Searching crystals of space group P2_1/m for a given effective hole mass

Among 9 crystals of space group P2_1/m, we seek an effective hole mass of 0.732 mₑ, within 0.050 mₑ. Each trial is one PBE calculation in Quantum ESPRESSO.

Start from band gap, known for each candidate from earlier calculations.

| candidate | band gap (eV) |
|---|---|
| Sc3InN4 | 0.894 |
| Al2AsP | 0.432 |
| Si2GeN4 | 3.507 |
| Li4H3BrO3 | 4.587 |
| SiGe | 0.529 |
| KPH2 | 2.134 |
| LaLuSe3 | 1.446 |
| Ge2SiN4 | 2.672 |
| MgGeO2 | 2.377 |

Earlier results for crystals of space group P2_1/m show band gap and effective hole mass mostly rising together: a larger band gap, a larger effective hole mass. The next candidate is chosen accordingly.

Calculating SiGe first yields an effective hole mass of 0.133 mₑ. This is too low, so a crystal with a larger band gap comes next: LaLuSe3, with a band gap of 1.446 eV. It gives 0.639 mₑ. Too low, so the next pick has a larger band gap: KPH2, 2.134 eV, giving 0.730 mₑ. So KPH2 is the crystal sought: 0.730 mₑ, found after three runs.